### Choice of the biaxial strain in the (110) plane for a prescribed density of SiC (zinc blende)

Objective: the biaxial strain in the (110) plane at which SiC (zinc blende) has a density of 3.20 g/cm³, to within 0.01 g/cm³. Method: PBEsol as implemented in GPAW. Calculations are available only at the following settings: -2.25, -1.5, -0.75 and 0 %.

The first run, at -1.5 %, gives 3.28 g/cm³. It is known that stretching a crystal usually lowers its density. As the value so far is too high, the search moves to -0.75 %, which gives 3.24 g/cm³. The linear estimate is 0.00 %. The nearest setting, 0 %, is calculated next and gives 3.20 g/cm³. This meets the target of 3.20 g/cm³ within tolerance, and the search stops.